Which of 12 films that contain tungsten has a density of states near the Fermi level of 0.77 states/eV per atom, within 0.03 states/eV per atom? The density of states near the Fermi level is calculated with PBEsol in Quantum ESPRESSO, one candidate at a time. From previous calculations, the mean nearest-neighbour distance of each candidate is as follows.

```
candidate         crystal structure                     film  mean nearest-neighbour distance (Å)
W3P2C(11-20)                      –   10 Å, C at the surface                                2.275
NbWC2(110)                   P4/mmm                    6.6 Å                                2.122
TiWSi2(100)                  Pmn2_1                    4.0 Å                                2.498
HfWN2(10-10)                  P-3m1                    7.6 Å                                2.126
HfWO4(100)                     Pmmm                    7.6 Å                                1.948
Ta2W2Mo(010)                     Cm                    9.0 Å                                2.681
TiCu2AgW(110)                  I4mm                    5.7 Å                                2.597
In2W11(001)                       –   8 Å, In at the surface                                2.592
FeW3(110)                     Fm-3m                    6.5 Å                                2.605
Nb3Al4W3Si8(001)                  –  12 Å, Al at the surface                                2.616
WP(001)                        Pnma                   12.5 Å                                2.444
WMo4(010)                      Fmmm                    8.9 Å                                2.649
```

Earlier results for films that contain tungsten show that those with a larger mean nearest-neighbour distance mostly have a higher density of states near the Fermi level. Used this to choose the next candidate.

1. The first crystal calculated is Nb3Al4W3Si8(001), giving 0.49 states/eV per atom.
2. Too low, so next a crystal with a larger mean nearest-neighbour distance: Ta2W2Mo(010) (mean nearest-neighbour distance 2.681 Å), which gives 0.76 states/eV per atom.

Match found: this is the crystal that was looked for. Search closed.